Using r2SCAN+D3(BJ)-ATM+SOC in the unnamed code, we calculate the effective electron mass of 9 crystals that contain sulfur one at a time until we find one that reaches 0.55 mₑ within 0.05 mₑ. The table below gives the band gap of every candidate, taken from earlier calculations.

| candidate | band gap (eV) |
|---|---|
| W3MoS8 (P-6m2) | 0.93 |
| SnS2 (CdI2 type) | 1.82 |
| PtSn3S8 (P-3m1) | 1.70 |
| InS (R-3m) | 1.19 |
| PtS2 (CdI2 type) | 0.95 |
| H4CSN2 (Pmc2_1) | 3.71 |
| In4Te2SeS (P3m1) | 0.30 |
| Al4Te2SeS (P3m1) | 1.14 |
| Pt3SnS8 (P-3m1) | 1.20 |

Earlier results for crystals that contain sulfur show that those with a larger band gap mostly have a larger effective electron mass, and this guides our choice among the candidates.

1. Our first choice is PtS2, for which we obtain 0.34 mₑ.
2. As the last result is too low, we pick Pt3SnS8, whose band gap of 1.20 eV is larger, and find 0.49 mₑ.
3. Since the value is too low, the search turns to a larger band gap, choosing PtSn3S8 (1.70 eV). It gives 1.35 mₑ.

So the search comes to an end without finding the crystal. If the guiding rule holds, its band gap ought to lie between 1.20 eV and 1.70 eV, and the results gathered so far agree with that, but no candidate we have not yet tried has a band gap in this range. The closest value we obtained was 0.49 mₑ, for Pt3SnS8.